Finding the biaxial strain in the (001) plane that gives HfSiO4 (I4_1/amd) the mean nearest-neighbour distance we want

Our task is to find the biaxial strain in the (001) plane at which HfSiO4 (I4_1/amd) has a mean nearest-neighbour distance of 1.714 Å, within 0.001 Å. We shall do this by running PBEsol calculations in VASP. You cannot pick any setting you like, though. A run can be carried out at -1, -0.5, 0, +0.5 and +1 % only.

A first run at 0 % returns 1.710 Å.

With the value currently too low, we can use the fact that stretching a crystal usually moves its atoms apart. This points us to +0.5 %, which gives 1.714 Å. The result is close enough to the target value of 1.714 Å, so no further runs are needed.